Among 12 films with (100) faces, a crystal with an ionisation energy of 4.36 eV, within 0.10 eV, was sought. Candidates were calculated one after another using r2SCAN in the unnamed plane-wave code.

For each candidate, band gap was available from earlier calculations and is shown here.

| candidate | crystal structure | film | band gap (eV) |
|---|---|---|---|
| Sr2ZrTiO6(100) | I4/m | 8.5 Å | 3.36 |
| ZrGeTe(100) | P4/nmm | 7.7 Å | 0.23 |
| WO3(100) | P4/ncc | 7.9 Å | 2.47 |
| Li3SbO4(100) | I4/mmm | 10.4 Å | 2.42 |
| Sc3GaIn2N6(100) | C2/m | 9.7 Å | 0.19 |
| TaZn2N3(100) | Cmc2_1 | 14.6 Å | 2.55 |
| Ag2HgGeSe4(100) | I-42m | 5.9 Å | 1.41 |
| In3SbAsP(100) | Imm2 | 6.5 Å | 0.43 |
| BaLi2GeS4(100) | I-42m | 6.7 Å | 3.14 |
| HgSO4(100) | Pmn2_1 | 6.6 Å | 2.07 |
| CdHgS2(100) | Pna2_1 | 3.6 Å | 1.71 |
| ThSO(100) | P4/nmm | 9.8 Å | 2.32 |

Among films with (100) faces, a larger band gap had mostly gone with a higher ionisation energy in earlier results, and the choice was guided by this.

The first candidate was In3SbAsP(100), with an ionisation energy of 4.87 eV. Since the last result exceeded the target, Sc3GaIn2N6(100) was tried next, as its band gap of 0.19 eV was smaller. It gave 4.31 eV. This crystal met the tolerance, and the search ended with it. In total, two runs were made.